### Setting the density of states near the Fermi level of NiPd2PtSi2 (P-4m2) through the biaxial strain in the (100) plane

Here is the question. At which biaxial strain in the (100) plane does the density of states near the Fermi level of NiPd2PtSi2 (P-4m2) reach 0.459 states/eV per atom, within 0.004 states/eV per atom? We answer it with PBE calculations in FLEUR. Before these calculations, the crystal structures had been relaxed. The method for that was PBEsol. Nothing between the listed points is computed. The available settings are -1.5, -0.75, 0, +0.75 and +1.5 %.

We start at 0 %. The result is 0.502 states/eV per atom. We are above the target. To learn which way to move, we run at -0.75 %. The result is 0.478 states/eV per atom. Use the last two points for a linear estimate. That gives about -1.34 %. The available setting nearest to it is -1.5 %, with 0.459 states/eV per atom. This meets the target 0.459 states/eV per atom within the tolerance. No more runs are needed.